Tuning the minimum direct gap of Se (P3_221) by strain along [1-100] under uniaxial stress

We want the strain along [1-100] under uniaxial stress at which Se (P3_221) has a minimum direct gap of 0.65 eV, to within 0.01 eV. To find it we run r2SCAN in GPAW 26.7.0 at several settings. Before these calculations, all structures had been relaxed with PBE+D3(BJ). Only -4.5, -3, -1.5 and 0 % are available as settings for a run.

A first calculation at −3 % yields 0.59 eV. Below target. To learn which way the value moves, we run at −1.5 % as well and obtain 0.65 eV. This is within the tolerance, and the search is complete after two runs.